We look for a Young's modulus of 239.5 GPa, within 5.0 GPa, among 11 crystals of space group R3c that contain oxygen. Each candidate is calculated separately. The method is PBEsol, the unnamed program.

The table shows the volume per atom for each candidate. These values come from earlier calculations.

\begin{tabular}{lr}
\hline
candidate & volume per atom (Å³) \\
\hline
NaBiO3 & 13.297 \\
CrSbO3 & 11.742 \\
ScAlO3 & 9.736 \\
GdGaO3 & 11.219 \\
TiCrO3 & 9.685 \\
LuYO3 & 13.821 \\
ScInO3 & 12.143 \\
ScGaO3 & 10.576 \\
ZnSiO3 & 8.407 \\
NaTaO3 & 11.855 \\
RuSbO3 & 11.286 \\
\hline
\end{tabular}

Earlier results hold a useful hint for crystals of space group R3c that contain oxygen. Those with a larger volume per atom tend to have a lower Young's modulus. So the volume per atom guides the search. The search begins with NaTaO3, which gives 174.3 GPa. Too low. We need a smaller volume per atom, so we take ScAlO3 (9.736 Å³). It gives 262.4 GPa. Linear estimate puts the volume per atom at about 10.287 Å³, so ScGaO3 (10.576 Å³) is next. It gives 205.0 GPa. The search ends here without a match. From the results so far and the rule behind the search, the wanted crystal should have a volume per atom between 9.736 Å³ and 10.576 Å³. No untried candidate falls in that range. The closest result was that of ScAlO3, at 262.4 GPa.